At which share of Te replaced by Se does the lattice parameter a of Ag2HgSiTe3O (Cm) come to 9.378 Å, within 0.030 Å? This is answered with calculations using HSE06 in VASP 6.6.1. At settings other than 0, 33.3, 66.7 and 100 %, no runs could be done.

We start at 100 %, which gives 8.832 Å. With the first run at the limit of the range and its value too low, only the settings on the far side were left to try. 33.3 % came next and gave 9.289 Å. The last step went the right way but not far enough, so the next run is at 0 %, further on. It gives 9.393 Å. The difference from the target is within the tolerance, and the search was complete after three runs.